For In2AsP (P-4m2), the share of In replaced by Ga is changed until the lattice parameter c is 5.55 Å, within 0.02 Å. All runs are done with r2SCAN in the unnamed code. Only the values 0, 25, 50, 75 and 100 % can be sampled in the calculations.

The first run, at 0 %, gives 6.01 Å. Run one used the outermost setting, and the value came out too high. The remaining settings are all on one side. The search moved to 50 %. This run gave 5.75 Å. The last two runs, joined by a straight line, point to about 88 %. At 100 %, the nearest available setting, the result is 5.56 Å. The result is within the tolerance, so the search stops. In total we made three runs.

The table below lists all runs in the order in which they were made.

```
share replaced (%)	c (Å)
0	6.01
50	5.75
100	5.56
```